Goal for Y3Si6N11 (P4bm): find the pressure at which its lattice parameter a reaches 9.9599 Å, within 0.0050 Å. We calculate this with PBE in VASP. The available settings are limited to 0, 1.5, 3 and 4.5 GPa, and the answer must be sought among these.

First run at 3 GPa: 9.8934 Å. 0 GPa is the next setting to try, since the current value is too low and pressure usually shortens the lattice parameters. It comes out at 9.9598 Å. Close enough to 9.9599 Å, so we're done.